Using the unnamed code and HSEsol, we sought the strain along [100] under uniaxial stress at which the minimum direct gap of AlGaO3 (C2/m) comes to 5.45 eV, with a tolerance of 0.01 eV. Prior to these runs, each structure was relaxed with PBEsol. No setting other than -1.6, -0.8, 0, +0.8 and +1.6 % can be run.

The run at 0 % comes first and gives 5.38 eV.

Since the value is too low and one run leaves the direction open, we test −1.6 % and get 5.46 eV.

The result is within tolerance, which ends the search after two runs.

Interpolation between the runs gives about −1.400 % for exactly 5.45 eV.